Band gap across crystals of space group R-3m

Question: which of 12 crystals of space group R-3m has a band gap of 3.574 eV, within 0.200 eV? We calculate the band gap one candidate at a time, using G0W0@PBEsol in VASP 6.6.1. All calculations start from structures relaxed with PBEsol.

We list the mean atomic mass of each candidate, which is already known.

```
candidate	mean atomic mass (u)
YAlN2	36.0
KScTe2	84.8
KInS2	54.5
LiScS2	29.0
KYTe2	95.8
LiHF2	11.5
BaHgTe2	148.3
RbLaSe2	95.6
KLaTe2	108.3
RbLaS2	72.1
YOF	41.3
NaScO2	25.0
```

Among crystals of space group R-3m, a higher mean atomic mass mostly goes with a smaller band gap. This comes from earlier results. It helps us pick the next candidate.

First up is KScTe2, with a band gap of 1.893 eV.

The value falls short. RbLaS2 has a lower mean atomic mass, namely 72.1 u. We calculate it and get 3.707 eV.

This crystal meets the target of 3.574 eV within the tolerance. We stop here, after two runs.